At which strain along [100] under uniaxial stress does the mean nearest-neighbour distance of NbAs (I4_1md) reach 2.612 Å, within 0.001 Å? We answer this with PET-OMat-S+D3(BJ) calculations in UPET. The workflow accepts only -1.5, 0, +1.5 and +3 % as settings, so the answer has to come from this list.

We start at 0 % and get 2.605 Å. The current value is too low. Physics tells us that stretching a crystal usually moves its atoms apart. On that basis we pick +1.5 % next and get 2.608 Å. From the last two runs, a linear estimate gives about +3.5 %. The nearest setting we can use is +3 %, and it gives 2.612 Å. This lies within the tolerance, so the search stops here after three runs.